**A wanted elastic constant C33 among crystals that contain scandium: search notes**

I look among 12 crystals that contain scandium for one with an elastic constant C33 of 393.40 GPa, to within 9.00 GPa. Each candidate is calculated in turn with PET-OMat-S in UPET.

From earlier calculations I already have the formation energy of each candidate:

```
candidate    structure  formation energy (eV/atom)
ScAlBi2            R3m                     -0.0004
Sc5C3N          P6_3mc                     -0.6798
Sc2Ni2SnSe         R3m                     -0.7885
YScInN3           P3m1                     -1.1329
ScPd7As2        I4/mmm                     -0.5860
Y3Sc3InN7          R3m                     -1.5340
ScMn6Si3Sn3      P-6m2                     -0.2039
Y3Sc3GaN7          R3m                     -1.5553
ScTaPd6         P4/mmm                     -0.6826
Sc7InN8           R-3m                     -1.6812
ScIn2N3          P-3m1                     -0.4648
Sc3GaN4           R-3m                     -1.4715
```

I go by a trend from earlier results for crystals that contain scandium: the ones with a higher formation energy mostly have a lower elastic constant C33.

I begin with Sc2Ni2SnSe and get 173.49 GPa. The result is too low. Next is Sc7InN8, with a formation energy of -1.6812 eV/atom, which is lower. It gives 390.55 GPa. That is the one. I stop here.